Sought is the one among 11 crystals of two elements whose transverse speed of sound equals 4.303 km/s within 0.300 km/s. Each candidate is calculated in turn with revPBE using SIESTA. From earlier calculations, the mean nearest-neighbour distance of every candidate is already known, as listed below.

```
candidate,structure,mean nearest-neighbour distance (Å)
CdPd,WC type,2.86
CuPt3,Cu3Au type,2.77
SiC,P6_3mc,1.90
NbIr3,Cu3Au type,2.78
HgO,zinc blende,2.30
SiC,zinc blende,1.91
NbC,rock salt,2.25
FeMo,CsCl type,2.63
NbW,Cmmm,2.81
WO3,P6/mmm,1.92
HgO,wurtzite,2.29
```

In earlier results for crystals of two elements, those with a larger mean nearest-neighbour distance were mostly the ones with a lower transverse speed of sound. This is used to pick the next candidate.

Starting with SiC (P6_3mc), the calculation gives 7.738 km/s. The next candidate, HgO (zinc blende), has a larger mean nearest-neighbour distance (2.30 Å), as the last result was too high. It gives 0.629 km/s. This is too low, so a crystal with a smaller mean nearest-neighbour distance comes next: SiC (zinc blende), whose mean nearest-neighbour distance is 1.91 Å. It gives 7.773 km/s. Too high. Moving to a larger mean nearest-neighbour distance, the next choice is HgO (wurtzite) (2.29 Å), which yields 0.771 km/s. The next candidate, WO3, has a smaller mean nearest-neighbour distance (1.92 Å), as the last result was too low. It gives 4.237 km/s. The target of 4.303 km/s is met within the tolerance by this crystal, and no further candidates are needed.